This search determined the pressure at which the density of NbSe2F (Amm2) equalled 4.495 g/cm³ within 0.030 g/cm³, using PBE in CP2K. The runs were restricted to the following settings: 0, 2, 4, 6 and 8 GPa.

At 4 GPa, the starting point, the result was 4.374 g/cm³. 6 GPa was tried next and gave 4.512 g/cm³. It had been chosen because the value was too low and because pressure raises the density. This lay within the tolerance, and no further settings were tried.